Problem: which of 10 crystals of space group Cmcm has a minimum direct gap of 0.634 eV, within 0.100 eV? We calculate the minimum direct gap one candidate at a time, with PBEsol in the unnamed plane-wave code.

The table lists the formation energy of each candidate. These values come from earlier calculations.

| candidate | formation energy (eV/atom) |
|---|---|
| Ba2SrO3 | -2.627 |
| TlAg2I3 | -0.466 |
| SrZnTeO | -1.384 |
| Li2CrO4 | -2.045 |
| Na2CrO4 | -1.969 |
| Ga2O3 | -1.681 |
| NaBF4 | -2.976 |
| K2CrO4 | -2.044 |
| CaNiO2 | -1.896 |
| ThZnSe3 | -1.239 |

Among crystals of space group Cmcm, a higher formation energy mostly goes with a smaller minimum direct gap. This is known from earlier results. It helps us choose the next candidate. A first calculation for K2CrO4 yields a minimum direct gap of 3.127 eV. The last result lies above the target. We pick ThZnSe3, since its formation energy of -1.239 eV/atom is higher. Its result is 0.671 eV. The result agrees with the target 0.634 eV within the tolerance. The search ends with this crystal after two runs.